# Screening of crystals of space group P-4m2 for a given maximum zone-centre phonon frequency without LO shift

The aim was to find which of 12 crystals of space group P-4m2 has a maximum zone-centre phonon frequency without LO shift of 195.3 cm⁻¹, within 10.0 cm⁻¹. Candidates were calculated one after another using AM05 in SIESTA. For each candidate, the volume per atom has been calculated previously. The values are collected below.

```
candidate,volume per atom (Å³)
Al4AsP3,21.3
NaLiHgTe2,30.1
Pb2SeS,37.7
In4AsP3,26.6
KMgScN2,19.1
YGaN2,14.7
YGaP2,25.4
Ga2SbP,24.7
CdZnS2,22.4
NaAgHgTe2,29.4
Rb3K3Cu2O2,31.6
YGaAs2,28.1
```

The search is guided by a trend seen in earlier results for crystals of space group P-4m2. In these, a larger volume per atom is mostly accompanied by a lower maximum zone-centre phonon frequency without LO shift. YGaP2 was calculated first and gave a maximum zone-centre phonon frequency without LO shift of 333.0 cm⁻¹. To lower the result, the next candidate needed a larger volume per atom. NaLiHgTe2, with 30.1 Å³, gave 284.9 cm⁻¹. With the result above the target, we turned to Rb3K3Cu2O2, whose volume per atom of 31.6 Å³ is larger. It yielded 282.1 cm⁻¹. The last result exceeded the target. We therefore moved to a larger volume per atom and calculated Pb2SeS (37.7 Å³), obtaining 201.9 cm⁻¹. It is therefore the crystal that was looked for. The search required four runs.